Task: find which of 15 crystals that contain tin has a volume per atom of 20.09 Å³, within 0.60 Å³. The volume per atom is calculated for one candidate at a time, with r2SCAN in GPAW.

The table lists the known mean atomic mass of each candidate.

| candidate | mean atomic mass (u) |
|---|---|
| Cu3AuSn4 (P-3m1) | 107.8 |
| ZrWSn2Se8 (C2/m) | 95.4 |
| Ge3SnO8 (P2) | 38.7 |
| SrSnS3 (cubic perovskite) | 60.5 |
| ZrSn2Pb3O9 (Cmmm) | 72.9 |
| Ge3Sn2Pb3 (P3m1) | 134.6 |
| Ru4Si3Sn (R3) | 75.9 |
| Sc3GeSn (Pm-3m) | 65.2 |
| MgSn (rock salt) | 71.5 |
| PdSn4 (Ccce) | 116.3 |
| Li2CdSn (P-6m2) | 61.2 |
| SrSnSe3 (cubic perovskite) | 88.6 |
| Si2Ge2SnC (P3m1) | 55.4 |
| SnSe2 (Fd-3m) | 92.2 |
| SnS2 (Fd-3m) | 60.9 |

Earlier results on crystals that contain tin are used here. In that group, the volume per atom is mostly larger where the mean atomic mass is higher.

First candidate: Ge3Sn2Pb3. Its volume per atom is 32.55 Å³.

Above target. Next candidate: SrSnSe3, whose mean atomic mass is lower at 88.6 u. Result: 29.37 Å³.

The result is above target. We move to a lower mean atomic mass and pick SrSnS3 (60.5 u). Result: 25.06 Å³.

Too high, so we look for a lower mean atomic mass. Ge3SnO8 has 38.7 u. It gives 9.79 Å³.

A straight line through the last two results puts the target at a mean atomic mass of about 53.4 u. Of those left, Si2Ge2SnC comes nearest (55.4 u). It gives 19.63 Å³.

That matches the target of 20.09 Å³. This is the crystal sought.